Finding a crystal with the required minimum direct gap among crystals that contain aluminium

The minimum direct gap is to be 1.7 eV, within 0.1 eV, for one of 10 crystals that contain aluminium. Candidates are calculated singly with r2SCAN, using VASP. We begin with the formation energy of each candidate, known from earlier calculations.

| candidate | formation energy (eV/atom) |
|---|---|
| LaYAl2O6 (I-42m) | −3.662 |
| AlGaO3 (R3c) | −2.729 |
| Al5GaAs6 (Pmm2) | −0.601 |
| AlGaAsP (I2_12_12_1) | −0.583 |
| Zn2AlIn3O8 (R-3m) | −2.019 |
| Sc4AlIn3N8 (Pm) | −1.199 |
| AlGaIn2N4 (P3m1) | −0.549 |
| ScAl3N4 (Pm) | −1.679 |
| AlGaIn2As4 (P-42m) | −0.449 |
| LaLuAl2O6 (Fm-3m) | −3.558 |

For crystals that contain aluminium, earlier results show the minimum direct gap is mostly smaller where the formation energy is higher. That points the way.

Candidate 1 is AlGaIn2As4, with a minimum direct gap of 0.7 eV.

Since the value falls short of the target, we choose a lower formation energy: Sc4AlIn3N8 (−1.199 eV/atom), which gives 1.7 eV.

That is close enough to the target, so this crystal is the answer.